## Adjusting the strain along [010] under uniaxial stress to obtain a chosen uniaxial stress for CuAuSn2 (Pnnm)

To find the strain along [010] under uniaxial stress at which CuAuSn2 (Pnnm) has a uniaxial stress of 0.93 GPa, within 0.10 GPa, a series of MACE-MPA-0 calculations was run in MACE. Only the settings -2, -1, +1 and +2 % were available for the runs.

The search begins at +1 %, with a result of 0.48 GPa.

At this point the result is too low. It is known that more stretching needs more tensile stress. This points the search toward +2 %, where the value is 0.94 GPa.

This meets the target of 0.93 GPa within the tolerance, so the search stops after two runs.

By interpolation between the results, a value of exactly 0.93 GPa corresponds to about +1.98 %.